The aim is to identify which of 9 films that contain aluminium has an ionisation energy of 5.86 eV, within 0.10 eV. The ionisation energy is calculated for one candidate at a time, using vdW-DF in SIESTA. The geometries were taken from an earlier relaxation carried out with PBE.

The table below lists the previously calculated band gap for each of the candidates.

```
candidate          crystal structure                    film  band gap (eV)
Al6Ga4Sb5As5(100)                  –  8 Å, Sb at the surface           0.76
AlGaO3(100)                     C2/m                  17.7 Å           3.10
Al5As2N3(100)                  I-4m2                   3.5 Å           0.38
Al6Ga4As5P5(100)                   –   8 Å, P at the surface           1.42
Al2O3(0001)                     R-3c                   6.6 Å           5.06
Al2PN(11-20)                     R3m                   3.5 Å           2.77
AlGa4As5(010)                     Cm                   8.2 Å           1.27
AlBN2(11-20)                    P3m1                   4.3 Å           1.90
Al3Ga2As5(100)                     –  8 Å, As at the surface           1.35
```

Previous calculations on films that contain aluminium show a tendency for the ionisation energy to be higher when the band gap is larger. This tendency informs the choice of the next candidate.

The first candidate is AlGaO3(100), whose ionisation energy comes out as 7.03 eV.

The value lies above the target. The search therefore moves to Al6Ga4As5P5(100), whose band gap of 1.42 eV is smaller, and obtains 5.44 eV.

Fitting a straight line to the last two points gives a band gap of roughly 1.86 eV for the target. Among the candidates left, AlBN2(11-20), with 1.90 eV, is closest. Its result is 5.04 eV.

The result for AlBN2(11-20) moved away from the target, contrary to the rule of thumb, which shows that the band gap is not the only factor. The search continues. Since the result falls short of the target, the next candidate should have a larger band gap. Al2PN(11-20), at 2.77 eV, is selected and yields 5.87 eV.

The value agrees with the target of 5.86 eV within the tolerance, so this crystal is the one being looked for.